At which biaxial strain in the (0001) plane does the volume per atom of ZnS (P6_3mc) come to 19.379 Å³, within 0.060 Å³? We answer this with PBE calculations in VASP. Calculations are available only at -4.5, -3, -1.5 and 0 %.

The first run, at 0 %, gives 20.193 Å³. It is known that stretching a crystal usually gives it more volume. As the result was too high, the search moved to -3 % and obtained 19.345 Å³.

With this, the search for 19.379 Å³ is complete after two runs. An interpolation between the runs puts the setting for exactly 19.379 Å³ at about -2.88 %.